Matching a target density within crystals of space group Cmmm

Which of 14 crystals of space group Cmmm comes to a density of 10.27 g/cm³, give or take 0.30 g/cm³? To find out, PBEsol calculations in Quantum ESPRESSO are run for one candidate at a time.

The mean atomic mass of every candidate is already known and is listed below.

```json
[
  {"candidate": "Cr4CN3", "mean atomic mass (u)": 32.8},
  {"candidate": "Hf4CN", "mean atomic mass (u)": 123.3},
  {"candidate": "Hf3TiC4", "mean atomic mass (u)": 78.9},
  {"candidate": "Cr2AlB2", "mean atomic mass (u)": 30.5},
  {"candidate": "SrZnH2F2", "mean atomic mass (u)": 32.2},
  {"candidate": "GaCuCl4", "mean atomic mass (u)": 45.8},
  {"candidate": "Sc3AlN4", "mean atomic mass (u)": 27.2},
  {"candidate": "FeCoNi2", "mean atomic mass (u)": 58.0},
  {"candidate": "Ca2OF2", "mean atomic mass (u)": 26.8},
  {"candidate": "Mg3ZnSe4", "mean atomic mass (u)": 56.8},
  {"candidate": "Fe2NiPt", "mean atomic mass (u)": 91.4},
  {"candidate": "TiNbGe2", "mean atomic mass (u)": 71.5},
  {"candidate": "ZrHfN", "mean atomic mass (u)": 94.6},
  {"candidate": "AgPd3", "mean atomic mass (u)": 106.8}
]
```

Earlier results for crystals of space group Cmmm show that those with a higher mean atomic mass mostly have a higher density, and this guides the choice of candidates.

The calculation for Hf4CN, the first candidate, yields a density of 13.20 g/cm³.

The value is too high, which points to a lower mean atomic mass. The next choice, ZrHfN at 94.6 u, yields 10.20 g/cm³.

This result lies within the tolerance, and the crystal is the one sought.